### Finding the right formation energy among crystals of space group Cm

Which of 14 crystals of space group Cm has a formation energy of -0.55 eV/atom, within 0.06 eV/atom? We calculate the formation energy for one candidate at a time with r2SCAN in VASP.

For reference, the following table lists the mean nearest-neighbour distance of each candidate, taken from earlier calculations.

| candidate | mean nearest-neighbour distance (Å) |
|---|---|
| ZrHf4Ti3O4 | 2.2191 |
| Ge2Bi2Te4S | 2.7278 |
| AlGa4SbAs4 | 2.4721 |
| Cd5PbSe3S3 | 2.5933 |
| CsGeBrCl2 | 2.7048 |
| Mg5CdO6 | 1.9802 |
| MgZn3Cd2O6 | 2.0087 |
| Y2AlGa3N6 | 1.9767 |
| ZrHfTi2N4 | 2.1504 |
| ScAl2InSe6 | 2.5010 |
| AlGa2P3 | 2.3621 |
| TaNbAs4 | 2.6054 |
| AlGa2SbAs2 | 2.4872 |
| GaIn3Te3Se | 2.9525 |

Among crystals of space group Cm, earlier results indicate that the mean nearest-neighbour distance and the formation energy tend to rise together. This is used to guide the choice. The search opens with ZrHf4Ti3O4, and its formation energy is -1.92 eV/atom. The last result is too low, which points to a crystal with a larger mean nearest-neighbour distance. For Ge2Bi2Te4S, with 2.7278 Å, we get -0.10 eV/atom. From a linear estimate based on the last two results, the target lies at a mean nearest-neighbour distance of about 2.6020 Å. Among those left, TaNbAs4 is nearest (2.6054 Å) and gives -0.58 eV/atom. It therefore matches the target of -0.55 eV/atom, and the search is complete.